Which biaxial strain in the (100) plane gives LiSbS2 (C2/c) a volume per atom of 19.95 Å³, within 0.03 Å³? This is determined with PBEsol in VASP. No settings other than -1, -0.5, 0, +0.5 and +1 % are available for runs.

At 0 % the result is 19.69 Å³. The value so far is too low. Since stretching a crystal usually gives it more volume, the next run uses +1 %, which gives 19.97 Å³. This is within the tolerance. The search is complete after two runs.